A target electron affinity among films with (001) faces that contain sulfur

Which of 16 films with (001) faces that contain sulfur has an electron affinity of 3.9 eV, within 0.1 eV? Calculations with r2SCAN in VASP 6.6.1, one candidate at a time, can find out.

Previous calculations supply the band gap for all of the candidates, collected here.

```
candidate,crystal structure,film,band gap (eV)
CsGaS2(001),C2/c,5.5 Å,3.400
NaHS(001),P2_1/m,11.6 Å,3.975
SrS(001),rock salt,14.9 Å,2.917
Li2SO4(001),P2_1/c,7.9 Å,6.594
MgNb2S4(001),Pnnm,8.4 Å,0.166
OsS2(001),Pa-3,8.4 Å,0.815
KHgS(001),C2/m,14.2 Å,1.348
RhSbS(001),P2_13,9.0 Å,0.277
AgPbAsS3(001),P2_1/c,10.8 Å,1.896
Na4ZnCdS4(001),I222,16.3 Å,2.745
CaSO4(001),Cmcm,7.0 Å,6.275
Na3SbS4(001),I-43m,17.8 Å,2.502
Pb4TeSe2S(001),C2/m,21.3 Å,0.928
SnS2(001),Fd-3m,7.9 Å,1.357
BiS2(001),C2/m,4.4 Å,1.817
ZnS(001),P4_2/mnm,11.4 Å,2.964
```

Previous results offer a hint for films with (001) faces that contain sulfur: where the band gap is larger, the electron affinity is mostly smaller.

1. A calculation for CaSO4(001) opens the search and yields 1.2 eV.
2. To bring the value up, a crystal with a smaller band gap is chosen: Na4ZnCdS4(001), at 2.745 eV. It gives 2.3 eV.
3. Since the value is below the target, OsS2(001) follows, its band gap of 0.815 eV being smaller. It returns 4.2 eV.
4. Going by a straight line through the last two results, the target should sit at a band gap of about 1.120 eV. Next comes Pb4TeSe2S(001) (0.928 eV), giving 4.3 eV.
5. That result for Pb4TeSe2S(001) does not fit the rule of thumb, showing that more than band gap is at play. More candidates remain to be tried. Since the value is above the target, SnS2(001) follows, its band gap of 1.357 eV being larger. It returns 4.9 eV.
6. Here SnS2(001) goes the wrong way, which shows that band gap is not the whole story. The search continues. Since the value is above the target, Na3SbS4(001) follows, its band gap of 2.502 eV being larger. It returns 4.0 eV.

This is the crystal the search was looking for, found after six runs.